We ask at which share of Na replaced by Rb the Debye temperature of NaBr (rock salt) reaches 151.12 K, within 4.00 K. PET-OMAD-S calculations in UPET answer this. Calculations are available only at 0, 25, 75 and 100 %.

At 0 %, the result is 216.18 K. The search began at an end of the available settings. That result exceeds the target. The next candidate is 75 %, on the only side left. It yields 151.76 K. The result lies within the tolerance. The search ends after two runs.